This section describes a search among 14 crystals of space group R32 for a band gap of 4.15 eV (tolerance 0.20 eV). Candidates were calculated sequentially with PBEsol in GPAW. Structural relaxation had been carried out with PBE before the present calculations. Known values of mean atomic mass for the candidates are collected in the table below.

| candidate | mean atomic mass (u) |
|---|---|
| AlInO3 | 37.96 |
| LuScO3 | 53.58 |
| KBe2BO3F2 | 17.10 |
| CsBe2BO3F2 | 27.53 |
| Zn5Sn | 74.27 |
| Au5Bi | 198.97 |
| LaYGa2O6 | 46.33 |
| ScGaO3 | 32.54 |
| LaYSc2O6 | 41.37 |
| LaLuSc2O6 | 49.98 |
| MgSnO3 | 38.20 |
| Be2TlBO3F2 | 35.47 |
| LuYO3 | 62.37 |
| RbBe2BO3F2 | 22.26 |

Earlier results for crystals of space group R32 show that those with a higher mean atomic mass mostly have a smaller band gap, and this trend was used to guide the choice of candidates.

The first candidate is KBe2BO3F2, for which the band gap comes out at 5.96 eV.

As the result exceeds the target, we turned to LuYO3, whose mean atomic mass is higher (62.37 u). The calculated value is 4.16 eV.

The search thus ends with this crystal, whose value agrees with the target of 4.15 eV within the tolerance.